Question: at which biaxial strain in the (010) plane does the density of NbWSi4 (Amm2) reach 7.541 g/cm³, within 0.010 g/cm³? Calculations with PBEsol in VASP 6.6.1 answer it. Runs are available only at -1.2, 0, +1.2 and +2.4 %.

The first run is at 0 %. It gives 7.634 g/cm³.
The value so far is too high. Since stretching a crystal usually lowers its density, the next setting is +1.2 %. It gives 7.538 g/cm³.
This is within the tolerance. The search ends.
Interpolating between the runs gives about +1.16 % for exactly 7.541 g/cm³.